Among films that contain lithium: which crystal has the ionisation energy we need

Here we search 14 films that contain lithium for an ionisation energy of 3.790 eV. The tolerance is 0.100 eV. We calculate one candidate after the other with HSE06 in VASP. The crystal structures were relaxed beforehand with a different method, PBE.

Earlier calculations give the band gap of each candidate. Here they are.

```
candidate           crystal structure                    film  band gap (eV)
LiInTe2(11-20)                   P3m1                   9.2 Å           1.83
Li3Bi(10-10)                 P6_3/mmc                   8.3 Å           0.38
LiCdAs(110)              half-Heusler                  11.2 Å           1.05
Li4AgCl5(100)                  I4/mmm                   7.5 Å           4.61
LiMgH3(11-20)                     R3c                   9.9 Å           4.02
Li2Zn2AsP(11-20)                  R3m                   4.1 Å           2.27
LiAlO2(11-20)                    R-3m                  12.7 Å           5.10
LiI(10-10)                   wurtzite                   4.0 Å           5.70
LiScS2(11-20)                    R-3m                   7.4 Å           3.09
Li2Ga2TeSe3(11-20)                  –  8 Å, Te at the surface           2.13
LiGaSe2(11-20)                    R3m                  16.2 Å           1.60
Li2Ga2Se3S(11-20)                   –   8 Å, S at the surface           2.36
Li4BrCl3(11-20)                  R-3m                   9.3 Å           5.69
Li4SeS(11-20)                    R-3m                   4.2 Å           4.10
```

We can lean on earlier results for films that contain lithium. In those, crystals with a larger band gap mostly had a higher ionisation energy. The choice follows this trend.

We begin with LiMgH3(11-20) and get 6.100 eV.

That is too high. So next we pick a crystal with a smaller band gap: Li3Bi(10-10), at 0.38 eV. It gives 3.810 eV.

That is close enough to 3.790 eV. This crystal is the one we wanted.